**Which of the crystals that contain indium has the wanted maximum zone-centre phonon frequency without LO shift**

Here the question is which of 9 crystals that contain indium gives a maximum zone-centre phonon frequency without LO shift of 292.1 cm⁻¹. A deviation of 20.0 cm⁻¹ is allowed. The maximum zone-centre phonon frequency without LO shift is calculated candidate by candidate, using PBEsol in VASP 6.6.1.

For each candidate, the volume per atom has already been calculated. The values are collected below.

\begin{tabular}{lrr}
\hline
candidate & structure & volume per atom (Å³) \\
\hline
InAgCl2 & R-3m & 24.51 \\
AlGaIn2Sb4 & R3m & 31.76 \\
In2Ag3Sn & P4/mmm & 20.17 \\
ScInW2O8 & P-3m1 & 17.81 \\
In2Ge2O7 & Fd-3m & 10.58 \\
YScIn2N4 & R3m & 12.65 \\
Ti3InN2 & P6\_3/mmc & 12.43 \\
Al3In & P-6m2 & 18.77 \\
InCo2Ge & Heusler & 13.30 \\
\hline
\end{tabular}

The choice is guided by earlier results. In crystals that contain indium, the volume per atom and the maximum zone-centre phonon frequency without LO shift mostly move in opposite directions. A larger volume per atom points to a lower maximum zone-centre phonon frequency without LO shift. First comes Ti3InN2. Its result is 576.1 cm⁻¹. That is too high. So the next crystal should have a larger volume per atom. The choice is Al3In, with a volume per atom of 18.77 Å³. It gives 295.1 cm⁻¹. That is close enough to 292.1 cm⁻¹. So this crystal is the answer. It took two runs.